The task: find the thickness of a film with (100) faces at which SrCl2 (Pnnm) has a mean nearest-neighbour distance of 2.817 Å, within 0.002 Å. We calculate with PBEsol in the unnamed plane-wave code. Here the calculation accepts only a few settings, namely 6.6, 9.9, 13.2 and 16.5 Å.

We start with 13.2 Å and obtain 2.828 Å. Too high. With only one run we lack a direction, so we calculate at 16.5 Å and find 2.837 Å. That moves us away from the target. We turn round and run at 9.9 Å, which gives 2.818 Å. We are now within the tolerance, so no further run is needed. The search takes three runs in total.

The following table gathers each of these runs in the sequence we performed them.

| thickness (Å) | mean nearest-neighbour distance (Å) |
|---|---|
| 13.2 | 2.828 |
| 16.5 | 2.837 |
| 9.9 | 2.818 |